# Finding the share of Ga replaced by Al at which GaSb (zinc blende) reaches a chosen lattice parameter a

The aim here is to find the share of Ga replaced by Al at which the lattice parameter a of GaSb (zinc blende) reaches 6.091 Å, within 0.002 Å. This is done with calculations using LDA in CP2K. Calculations can only be carried out at the following settings: 0, 25, 50, 75 and 100 %.

The first run, at 100 %, gives 6.101 Å.

Since the first result was too high and it came from the setting at the very end of the range, the search had to move in the only direction left. This led to 50 %, which gave 6.079 Å.

Drawing a straight line through the last two results puts the target at about 77 %. The closest available setting is 75 %, and there the value is 6.090 Å.

The result is within the tolerance, so the search is complete after three runs.